### The pressure at which Co2Sn3Pb (Fmm2) reaches a chosen lattice parameter b

We look for the pressure that brings the lattice parameter b of Co2Sn3Pb (Fmm2) to 8.96 Å, allowing a deviation of 0.01 Å. The runs are PET-OMat-S calculations carried out in UPET. Calculations are available only at 0, 2, 4, 6 and 8 GPa, so the answer has to be chosen from among these settings.

At 0 GPa, the first run gives a value of 9.20 Å. We know that pressure usually shortens the lattice parameters. With the value so far too high, this tells us to continue with 4 GPa, and that run yields 9.06 Å.

A linear estimate based on the last two runs gives about 6.9 GPa. The nearest possible setting, 6 GPa, yields 9.01 Å. Taking the last two runs as points on a straight line puts the target at roughly 8.0 GPa. Running at 8 GPa, as near to that as the settings allow, gives 8.96 Å. That is close enough to the target, and the search is complete after four runs.